# Finding a crystal with a target band gap among crystals of space group P3m1 that contain nitrogen

To find which of 9 crystals of space group P3m1 that contain nitrogen has a band gap of 0.462 eV, within 0.070 eV, we run PBE calculations in GPAW 26.7.0 on one candidate at a time. The crystal structures were relaxed beforehand with another method, LDA.

The mean atomic mass of every candidate is already known:

```
candidate  mean atomic mass (u)
AlGa3PN3                   38.6
B6Sb5N                     57.3
ScGaIn4N6                  54.8
GaInN2                     53.1
ScAlInN3                   38.1
AlGa3AsN3                  44.1
ScAl2InN4                  33.7
ScInN2                     46.9
InBN2                      38.4
```

Earlier results for crystals of space group P3m1 that contain nitrogen show that those with a higher mean atomic mass mostly have a smaller band gap. We use this to guide the choice.

The calculation for B6Sb5N, the first candidate, gives 0.000 eV. This lies below the target. A crystal with a lower mean atomic mass comes next, namely GaInN2 (53.1 u), and the result is 0.468 eV. So this is the crystal we wanted, found after two runs.